# Locating the strain along [0001] under uniaxial stress that yields a desired minimum direct gap for BN (wurtzite)

We determine the strain along [0001] under uniaxial stress at which BN (wurtzite) attains a minimum direct gap of 8.664 eV to within 0.010 eV, using r2SCAN in VASP 6.6.1. No setting other than 0, +0.5, +1 and +1.5 % can be sampled.

The first run, at +0.5 %, gives 8.945 eV.

This is too high, and one run does not show which direction lowers it. A second run at +1.5 % gives 8.668 eV. The result is close enough to the target of 8.664 eV, so no further runs are needed.